Among 9 crystals that contain chlorine, a crystal with a bulk modulus of 50.73 GPa (tolerance 0.90 GPa) was sought. Each candidate was calculated in turn with LDA in Quantum ESPRESSO.

The table below records the mean nearest-neighbour distance of each candidate, as obtained in earlier calculations.

| candidate | mean nearest-neighbour distance (Å) |
|---|---|
| CsCl (CsCl type) | 3.4360 |
| SrCl2 (fluorite) | 2.9439 |
| AgCl (rock salt) | 2.6749 |
| Ba2AsCl (R-3m) | 3.2042 |
| Ba2ClF3 (Pn-3m) | 2.7895 |
| CaCl2 (fluorite) | 2.8220 |
| NaAgCl2 (P4/mmm) | 2.6932 |
| BaCl2 (fluorite) | 3.0920 |
| LiCl (rock salt) | 2.4823 |

Previous results for crystals that contain chlorine had shown that a larger mean nearest-neighbour distance was mostly accompanied by a lower bulk modulus, and the next pick was based on this.

The first candidate was Ba2AsCl, with a bulk modulus of 32.84 GPa.

With the result too low, the search moved to a smaller mean nearest-neighbour distance: Ba2ClF3 (2.7895 Å), which gave 54.32 GPa.

A linear estimate from the last two results placed the target near a mean nearest-neighbour distance of 2.8588 Å. The closest remaining candidate, CaCl2 at 2.8220 Å, returned 50.31 GPa.

The requirement was met, and no further crystals were examined.